Setting the volume per atom of HfPbSO2 (P4/mmm) through the pressure

At which pressure does the volume per atom of HfPbSO2 (P4/mmm) reach 16.12 Å³, within 0.07 Å³? We answer this with PBE calculations in CP2K 2026.2. The available settings are 0, 3, 6, 9 and 12 GPa. No other settings can be run.

At 9 GPa, the first run gives 16.41 Å³.

So far the value is too high. We know that pressure lowers the volume per atom. The search therefore moves to 12 GPa and obtains 16.10 Å³. This is within the tolerance, so the search ends.